Calculations with HSE06@PBE in GPAW, one candidate at a time, are used to find which of 12 films with (010) faces has an ionisation energy of 5.9 eV, allowing 0.1 eV. The structures themselves were not optimized in this step but had already been relaxed with PBE.

Previous calculations supply the starting point here, namely the band gap of each candidate:

| candidate | crystal structure | film | band gap (eV) |
|---|---|---|---|
| Ga3As2P(010) | Imm2 | 6.0 Å | 1.0 |
| CaMgC4(010) | Cm | 3.7 Å | 4.7 |
| Ge2TeS(010) | Cm | 4.0 Å | 1.7 |
| AlGa2As2P(010) | Imm2 | 12.0 Å | 1.6 |
| LiNO2(010) | Imm2 | 12.9 Å | 3.8 |
| Ge5Te4S(010) | Cm | 4.2 Å | 1.2 |
| Al4SbAs3(010) | Cm | 10.4 Å | 1.3 |
| K2NaAlAs2(010) | Ibam | 7.6 Å | 1.2 |
| Ge4SnTe4S(010) | Cm | 6.3 Å | 1.0 |
| AlGaInP3(010) | Cm | 8.0 Å | 2.2 |
| SiO2(010) | Cc | 13.2 Å | 3.5 |
| MgZnO2(010) | Pmc2_1 | 5.7 Å | 4.1 |

Among films with (010) faces, the band gap and the ionisation energy tend to rise together in earlier results, so a larger band gap points to a higher ionisation energy. This helps decide where to look.

1. First in line is Ge2TeS(010), with a calculated ionisation energy of 5.4 eV.
2. The value lies below the target. A larger band gap is needed, and AlGaInP3(010), with 2.2 eV, gives 5.9 eV.

That is within the tolerance, so this crystal is the one the search was looking for, found after two runs.